The target is a density of 5.95 g/cm³ (within 0.02 g/cm³) for Cr3B4 (Immm). Calculations with PBEsol in VASP 6.6.1 locate the required biaxial strain in the (100) plane. We considered exclusively the values 0, +1.5, +3 and +4.5 %.

A first calculation at 0 % returns 6.08 g/cm³. The value so far is too high. Since stretching a crystal usually lowers its density, the next run uses +1.5 % and gives 5.96 g/cm³. Since this matches the target of 5.95 g/cm³ within the tolerance, no further runs are needed.